Using VASP with PBE, we search for the biaxial strain in the (001) plane at which the volume per atom of LaP (rock salt) comes to 28.82 Å³ within 0.10 Å³. The choice is restricted to the settings -2.4, -1.2, 0, +1.2 and +2.4 %, since runs are possible at these values only.

We start at +1.2 %, which gives 28.23 Å³. It is well established that stretching a crystal usually gives it more volume. With the current value too low, the sensible next choice is +2.4 %, and it yields 28.79 Å³. This meets the tolerance, and the search ends here, having taken two runs in total.